Our question concerns Ga7Sb4P3 (R3m): for which strain along [0001] under uniaxial stress is its mean nearest-neighbour distance equal to 2.515 Å, within a tolerance of 0.001 Å? We answer it by calculation, using UPET with PET-OMat-S. The calculations can be carried out only at the following settings: -1, 0, +1 and +2 %.

To begin with, we try 0 %, and the result is 2.502 Å. The current value is too low. From physics we expect the following: stretching a crystal usually moves its atoms apart. Following this, we continue with +2 % and obtain 2.515 Å. This lies within the tolerance, and we stop the search at this point.